# Point defects in crystals that contain scandium with a desired defect formation energy

Among 10 point defects in crystals that contain scandium, we seek one with a defect formation energy of 3.1 eV ± 0.4 eV, computing candidates in turn with PBE using Quantum ESPRESSO 7.5. The outward shift of the neighbours of each candidate is known from earlier calculations, as listed below.

| candidate | crystal structure | defect | mean outward shift of neighbours (Å) |
|---|---|---|---|
| ScHO2 | Pnma | Sc vacancy, cell of 31 atoms | 0.32 |
| ScAlGa2N4 | P3m1 | Al-on-Ga antisite (site 1 of 2), cell of 32 atoms | −0.05 |
| Y2ScAlN4 | P2/m | Y vacancy (site 1 of 2), cell of 31 atoms | 0.09 |
| ScInN2 | Amm2 | In vacancy (site 3 of 3), cell of 23 atoms | 0.11 |
| YSc2N3 | C2/m | Sc vacancy (site 1 of 3), cell of 23 atoms | 0.13 |
| ScN | rock salt | N vacancy, cell of 53 atoms | 0.08 |
| YScIn2N4 | R-3m | Y-on-Sc antisite, cell of 32 atoms | 0.06 |
| YSc4N5 | Immm | N vacancy (site 2 of 3), cell of 29 atoms | 0.09 |
| YScInN3 | Pmmm | Sc vacancy, cell of 23 atoms | 0.23 |
| YSc2InN4 | I-4m2 | N vacancy (next to 1 In, 3 Sc and 2 Y), cell of 31 atoms | 0.04 |

Among point defects in crystals that contain scandium, a larger outward shift of the neighbours has mostly gone with a higher defect formation energy in earlier results, and this guides the search.

First, the In vacancy in ScInN2 is calculated: 4.1 eV. The result exceeds the target. Next is the Y vacancy in Y2ScAlN4, with a smaller outward shift of the neighbours of 0.09 Å, which yields 8.1 eV. The step to the Y vacancy in Y2ScAlN4 went the wrong way, showing that the outward shift of the neighbours is not all that counts. We continue. Since the value lies above the target, we turn to the Al-on-Ga antisite in ScAlGa2N4, whose outward shift of the neighbours is smaller at −0.05 Å. It gives −1.8 eV. The linear estimate is an outward shift of the neighbours of about 0.02 Å. The N vacancy in YSc2InN4, whose outward shift of the neighbours is 0.04 Å, comes nearest and gives 2.8 eV. With this result, the crystal matching 3.1 eV is found.